I wanted to find the share of Mo replaced by W at which Fe3Mo3Ge2 (Pmmm) had a volume per atom of 13.986 Å³, to within 0.004 Å³, and ran PBE calculations in VASP to find it. The set of settings open to calculation was 0, 33.3, 66.7 and 100 %, and nothing else.

The first run, at 33.3 %, gave 13.915 Å³. The result fell short of the target, and I did not yet know which way to go, so I ran 0 % next to find out. It gave 13.866 Å³. The last two runs, joined by a straight line, pointed to about 82 %. The closest setting I could use was 66.7 %, and it gave 13.977 Å³. The last step had gone the right way but not far enough, so the next run was at 100 %, further on. It gave 13.988 Å³. That matched the target of 13.986 Å³ within the tolerance, so I stopped.

For reference, these were all the runs, in the order they were done:

| share replaced (%) | volume per atom (Å³) |
|---|---|
| 33.3 | 13.915 |
| 0 | 13.866 |
| 66.7 | 13.977 |
| 100 | 13.988 |